In this example, the question is at which biaxial strain in the (11-20) plane the band gap of Si3N4 (P31c) reaches 4.37 eV, within 0.01 eV. To answer it, we run calculations with PBEsol in Quantum ESPRESSO 7.5. In this tutorial, the only settings we can run are -1.5, -1, -0.5 and 0 %.

Our first try is at 0 %, and it gives 4.54 eV. Because we started at an extreme setting and the result was too high, there is only one direction left to go. Next comes -0.5 %, which gives 4.49 eV. Using a straight line through the two latest results, the estimate is about -1.70 %. The closest setting we can use is -1.5 %, and it yields 4.37 eV. Since this lies within the tolerance, no further runs are needed.

All of the runs discussed so far are collected in the following table, from first to last.

| strain (%) | band gap (eV) |
|---|---|
| 0 | 4.54 |
| -0.5 | 4.49 |
| -1.5 | 4.37 |